**Tuning the uniaxial stress of ZrSi2O6 (C2) by strain along [100] under uniaxial stress**

Runs with PET-OMAD-S in UPET are used to find the strain along [100] under uniaxial stress at which ZrSi2O6 (C2) reaches a uniaxial stress of -0.45 GPa. A deviation of up to 0.10 GPa is accepted. Calculations can be done for -2, -1, +1 and +2 % and for no other setting.

The first run, at +1 %, gives 0.56 GPa. So far the result is too high. Since more stretching needs more tensile stress, the next run uses -1 %. The result is -0.50 GPa. This is within the tolerance of the target, -0.45 GPa. The search ends here, after two runs. Interpolated, the point where the value equals -0.45 GPa lies near -0.91 %.